We want the pressure that brings the lattice parameter a of Al4SbAsP2 (Pmm2) to 4.026 Å, give or take 0.005 Å. Calculations with PBE, run in VASP, are used to find it. We can run at 0, 1.5, 3 and 6 GPa and at no other settings.

The first run, at 0 GPa, gives 4.055 Å. 3 GPa was chosen next because pressure usually shortens the lattice parameters and the last value was too high. It comes out at 4.001 Å. Drawing a straight line through the last two points puts the target near 1.6 GPa. We run the nearest available setting, 1.5 GPa, and get 4.027 Å. That is near enough to 4.026 Å. Search finished after three runs.